The target is a formation energy of -1.191 eV/atom, within 0.030 eV/atom. There are 10 crystals that contain sulfur to choose from. Each is calculated in turn with mBEEF in VASP 6.6.1.

The candidates and their known mean atomic masses are listed below.

| candidate | mean atomic mass (u) |
|---|---|
| ZnAlSbS (R3m) | 62 |
| LiAlS2 (P6_3/mmc) | 25 |
| GeSeS (P4/mbm) | 61 |
| LiGaSeS (I2_12_12_1) | 47 |
| GaAg2BS4 (I-4) | 53 |
| SnS2 (Fd-3m) | 61 |
| AlAuS2 (P6_3/mmc) | 72 |
| PbSeS (P4/mbm) | 106 |
| AlAgS2 (P6_3/mmc) | 50 |
| AlCuS2 (P6_3/mmc) | 39 |

For crystals that contain sulfur, earlier results link the mean atomic mass and the formation energy. A higher mean atomic mass mostly means a higher formation energy. The choice of candidates follows this rule. The first candidate is GeSeS. Its formation energy comes out at 0.151 eV/atom. This is too high, so the next candidate has a lower mean atomic mass: LiAlS2, with 25 u. It gives -1.207 eV/atom. This crystal meets the target. The search took two runs.